Target: a density of 5.470 g/cm³ for Ga2In3As5 (C2), to within 0.010 g/cm³. Variable: biaxial strain in the (100) plane. Calculations: r2SCAN, VASP. Calculations are available only at -1.2, 0, +1.2 and +2.4 %.

Run 1: +1.2 %, result 5.402 g/cm³. It is known that stretching a crystal usually lowers its density. As the value so far is too low, the search continued with 0 %. The result was 5.474 g/cm³. The deviation from the target 5.470 g/cm³ is within the tolerance, so the search stops here. Exactly 5.470 g/cm³ corresponds, by interpolation between the runs, to about +0.07 %.